# Identification among crystals that contain sulfur of a crystal with a given maximum zone-centre phonon frequency without LO shift

From a set of 17 crystals that contain sulfur, a crystal with a maximum zone-centre phonon frequency without LO shift of 1079.78 cm⁻¹ (tolerance 9.00 cm⁻¹) is sought. The calculations are carried out with SevenNet-l3i5 in SevenNet, for one candidate at a time.

For all candidates, the mean atomic mass is available in advance, as shown below.

```
candidate   structure  mean atomic mass (u)
MgGaInS4          R3m                    48
Zr2TeS3          R-3m                    68
RuPbSO3          Amm2                    65
MgZnCdS3         P3m1                    50
Ba4NbSbS8        C2/m                    73
SrCdS2O8         Amm2                    33
BaTiS3           P3m1                    56
Mg5TeS4          I4/m                    38
Cd5SeS4          C2/m                    77
LaFeSO2        P4/mmm                    52
Gd2SeS           R-3m                   106
Cd2Cu2SeS3         Cm                    66
NaGaSO           P3m1                    35
Mg2Cu2SeS3       P3m1                    44
HfTi2Pb3S9       Cmmm                    79
MgHgS2          P-4m2                    72
Sn5SeS4          C2/m                    80
```

Among crystals that contain sulfur, earlier results indicate that a higher mean atomic mass mostly goes with a lower maximum zone-centre phonon frequency without LO shift. The choice of candidates follows this trend.

For the first candidate, MgZnCdS3, the calculation yields 349.72 cm⁻¹. This lies below the target. With its lower mean atomic mass of 33 u, SrCdS2O8 is calculated next and gives 1076.09 cm⁻¹. This is close enough to the target of 1079.78 cm⁻¹, and the search concludes with this crystal after two runs.